Target mean nearest-neighbour distance: candidates among crystals of space group Cmce

The task is to find a mean nearest-neighbour distance of 2.497 Å, within 0.020 Å, among 10 crystals of space group Cmce. Candidates are calculated one at a time using r2SCAN in VASP. The known mean atomic mass of all candidates is listed in the following table.

| candidate | mean atomic mass (u) |
|---|---|
| RuGe2 | 82.11 |
| AlIn3P4 | 61.92 |
| Ba4Ti3O10 | 50.17 |
| GeO | 44.31 |
| NiGe2 | 67.98 |
| Ga | 69.72 |
| Sr2SnO4 | 51.14 |
| Ca2RuO4 | 35.03 |
| Ag2S | 82.60 |
| Ba4SO3 | 78.67 |

Among crystals of space group Cmce, a higher mean atomic mass has mostly gone with a larger mean nearest-neighbour distance in earlier results, and the search uses this as a guide. We begin with GeO, which gives 1.930 Å. Too low. The next choice is Ba4SO3, whose mean atomic mass of 78.67 u is higher, and its result is 2.687 Å. The straight line through the last two results reaches the target at a mean atomic mass of about 70.05 u. Next is Ga, whose mean atomic mass of 69.72 u is nearest, and the result is 2.488 Å. This is within the tolerance, so this crystal is the one sought.